Target: lattice parameter b of Si5Sn3 (Cm) equal to 6.88 Å (tolerance 0.02 Å). Varied: share of Sn replaced by Ge. Method: PBE, VASP 6.6.1. No runs are provided outside the set 0, 33.3, 66.7, 83.3 and 100 %.

At 0 %, the first calculation yields 7.24 Å. The search started at an end of the setting range. That run gave a value above the target, so the remaining candidates all lie on one side of it. 33.3 % is next and gives 7.11 Å. The last two runs, joined by a straight line, give an estimate of 92 %. At 100 %, the nearest setting available, the result is 6.83 Å. Fitting a straight line to the last two results puts the target near 88 %. The run at 83.3 %, the closest available setting, gives 6.89 Å. That lies within the tolerance, so no further runs are made.